The aim was to find the biaxial strain in the (100) plane at which the in-plane stress of VF4 (Cmmm) reached 0.992 GPa, within 0.200 GPa. This was determined by calculations with PBE+D3(BJ) in VASP 6.6.1. No settings other than -2, -1, +1 and +2 % could be used for the runs.

The initial setting was +2 %, for which 1.835 GPa was obtained.

The current value was too high, and because more stretching needs more tensile stress, the search turned to the side this implied. At +1 % the result was 0.926 GPa. With 0.926 GPa at +1 %, the target of 0.992 GPa was met. In total, two runs were made.